Which of 11 crystals that contain tin has an effective electron mass of 1.236 mₑ, within 0.030 mₑ? The effective electron mass is calculated with PBE in CP2K, one candidate at a time. The table below lists the band gap of each candidate, taken from earlier calculations.

| candidate | band gap (eV) |
|---|---|
| SrCaSn (Pnma) | 0.299 |
| Ti2SnPb3O9 (P4mm) | 1.038 |
| MgCd2SnS4 (Pmm2) | 1.223 |
| KLiSnN2 (P-4m2) | 0.531 |
| Hf2TiSnO8 (P3m1) | 3.787 |
| ZrHfSnO6 (P3m1) | 2.408 |
| ZrSn2Pb3O9 (Amm2) | 1.872 |
| BaCaHfSnO6 (I-4) | 3.465 |
| SiGe2SnO8 (C2) | 2.732 |
| SnC3O8 (C2) | 2.415 |
| HfSi2SnO8 (P3) | 3.401 |

To choose among the candidates, we use what earlier results for crystals that contain tin show: a larger band gap mostly comes with a larger effective electron mass.

The first candidate is ZrHfSnO6, with an effective electron mass of 0.693 mₑ. The result falls short, and the next choice is Hf2TiSnO8, whose band gap of 3.787 eV is larger. It yields 1.257 mₑ. This crystal is the one that was looked for, so the search ends here.